Among 9 crystals that contain aluminium, we search for one with a minimum direct gap of 2.8 eV within 0.1 eV, calculating each candidate separately with mBJ in VASP 6.6.1. All structures used here had first been relaxed with PBEsol.

The following table gives the known mean atomic mass of each candidate.

```
candidate  structure  mean atomic mass (u)
Sc2AlBiO6         Cm                    42
AlBiO4        P3_221                    50
NbAlO4       P-42_1m                    31
LaYAl2O6       I-42m                    38
AlGa4N5          I-4                    38
Li2AlGaO4       C2/m                    22
TaAlO4       P-42_1m                    45
AlIn2N3        P-3m1                    50
AlGa3O6           Cm                    33
```

For crystals that contain aluminium, earlier results show that a higher mean atomic mass mostly goes with a smaller minimum direct gap, and the choice of candidates followed this trend.

We start with LaYAl2O6, which gives a minimum direct gap of 5.0 eV.

Too high, so a crystal with a higher mean atomic mass is tried: AlBiO4, at 50 u, which gives 2.8 eV.

The result for AlBiO4, 2.8 eV, is close enough to 2.8 eV, and the search ends here.